**Finding the share of Si replaced by P that gives Si (diamond) the wanted lattice parameter a**

I want to find the share of Si replaced by P at which the lattice parameter a of Si (diamond) reaches 5.451 Å, within 0.001 Å, using MACE-MPA-0 calculations in MACE 0.3.16. The settings open to me are 0, 1.85, 3.12 and 6.25 %, and nothing else.

First setting tried: 1.85 %. Result: 5.458 Å. The value is above the target. To find out which way to move, I ran 0 %, which gives 5.467 Å.

The last two runs, joined by a straight line, point to about 3.3 %. The closest I can take is 3.12 %, which gives 5.451 Å. Close enough to 5.451 Å. Search done.